Looking among crystals that contain germanium for one with the wanted minimum direct gap

Which of these 13 crystals that contain germanium has a minimum direct gap of 3.06 eV, within 0.10 eV? To find out, I calculate the minimum direct gap for one candidate at a time with PBE in VASP. I should mention that the geometries were relaxed with PBEsol before these calculations were done.

Here are the candidates with their mean atomic masses, which are known in advance:

```
candidate     structure  mean atomic mass (u)
SiGe4              Imma                 63.72
Si4Ge               R3m                 36.99
Zr2TiGeO8          C222                 35.91
Si2GeO6              C2                 24.98
SiGe              I-4m2                 50.36
Si3Ge2C3           Fmm2                 33.19
ZrHf2Ge3N8           P1                 55.58
Si7Ge3             Imm2                 41.45
Ru2SiGe            P2_1                 75.71
ZrTiGe2O6          I4mm                 38.03
BaZrGe2O7          Imma                 44.16
SiGe9             I-4m2                 68.18
Li4Cd2SiGeO8         Pm                 30.08
```

The choice was guided by earlier results for crystals that contain germanium, where those with a higher mean atomic mass mostly had a smaller minimum direct gap. Starting with Ru2SiGe, the result was 0.28 eV. Too low, so the search moved to a lower mean atomic mass. The next candidate, BaZrGe2O7 with 44.16 u, gave 2.26 eV. From the two latest results, a straight line suggests a mean atomic mass of roughly 31.41 u. Among the remaining candidates, Li4Cd2SiGeO8 is closest with 30.08 u. Its result was 2.97 eV. That matches the target of 3.06 eV within the tolerance, so this is the crystal I was looking for. It took three runs to find it.